### Matching a required band gap within a set of crystals that contain oxygen

The search is for a crystal among 8 crystals that contain oxygen whose band gap is 3.0 eV within 0.1 eV. Calculations with PBE+D3(BJ) in SIESTA are done for one candidate at a time. Geometries were taken from a previous relaxation with PBE.

The mean atomic mass is already known for every candidate and is listed below.

```
candidate   structure  mean atomic mass (u)
AlGaIn2O6          R3                 42.23
Sr4Bi2O        I4/mmm                112.06
SiO2         P4_12_12                 20.03
Ga3InO6            Cm                 42.00
Mg3ZnO4          R-3m                 25.29
AlGa2InO6          Cm                 37.72
BaCaLuAsO6     P4/nmm                 52.33
CdSO4          Pmn2_1                 34.74
```

For crystals that contain oxygen, earlier results show that a higher mean atomic mass mostly goes with a smaller band gap. This was used to guide the choice.

Starting with Ga3InO6, a value of 1.6 eV is found. Too low a value is obtained, so the search moves to a lower mean atomic mass. SiO2, at 20.03 u, gives 5.8 eV. From a straight line through the two most recent results, a mean atomic mass of about 34.68 u is expected to meet the target. CdSO4, with 34.74 u, is nearest among those left and yields 3.0 eV. The result lies within tolerance, so this is the crystal being searched for.